Target: an electron affinity of 1.695 eV for NaLiCl2 (R-3m), within 0.002 eV. To get there, the thickness of a film with (11-20) faces is changed and each run is calculated in VASP with PBEsol. Calculations are limited to 5.6, 7.5, 9.4 and 11.3 Å.

First run at 7.5 Å: 1.752 eV. Too high so far, and one run does not show which way to go. A second run at 9.4 Å gives 1.694 eV. Close enough to 1.695 eV. Stopped after two runs.